### Locating the pressure at which ZrPbN2 (P3m1) attains a given lattice parameter a

At what pressure does the lattice parameter a of ZrPbN2 (P3m1) reach 3.4560 Å, within 0.0030 Å? We answer this with PET-OMAD-S+D3(BJ) calculations in UPET. Runs are limited to 0, 1.5, 3, 4.5 and 6 GPa, and no intermediate settings are available.

The initial calculation at 0 GPa yields 3.4949 Å. So far the value is too high. It is known that pressure usually shortens the lattice parameters. The search therefore moves to 3 GPa, which gives 3.4709 Å. Drawing a straight line through the two most recent points gives about 4.9 GPa for the target. The closest setting we can use is 4.5 GPa, and it yields 3.4553 Å. The target value is thus reached within the tolerance, and the search ends at this point.

The following table collects all of these runs in the sequence in which they were performed.

\begin{tabular}{lr}
\hline
pressure (GPa) & a (Å) \\
\hline
0 & 3.4949 \\
3 & 3.4709 \\
4.5 & 3.4553 \\
\hline
\end{tabular}